Using r2SCAN in the unnamed code, we calculate the transverse speed of sound of 13 crystals of three elements one by one until one comes within 0.060 km/s of 3.392 km/s.

Here is the mean nearest-neighbour distance of each candidate, taken from earlier calculations.

```
candidate  structure  mean nearest-neighbour distance (Å)
ErYCu2       Heusler                               2.9788
Hf4CN3         Pm-3m                               2.2768
Hf3AlN          Cmcm                               2.3635
Al4NiRu3       Im-3m                               2.5591
TiMoC         I4_1md                               2.0390
ThRu2Ge2      I4/mmm                               2.6110
TaAlO4      I4_1/amd                               1.7730
SrCaS2        P4/mmm                               2.9411
MgSn2P2         R-3m                               2.6898
HfTiN2          Pmmn                               2.1615
NbMoN2          Imm2                               2.1920
Mg7ZnSe8        Cmmm                               2.7083
GaInO3           R32                               2.0260
```

To choose among the candidates, we lean on earlier results for crystals of three elements. In those, a larger mean nearest-neighbour distance mostly came with a lower transverse speed of sound.

The first candidate is TiMoC, and its transverse speed of sound comes out as 3.323 km/s.

Too low, so the next candidate should have a smaller mean nearest-neighbour distance. We take GaInO3 (2.0260 Å) and get 3.423 km/s.

This is close enough to the target of 3.392 km/s, so the search ends with this crystal after two runs.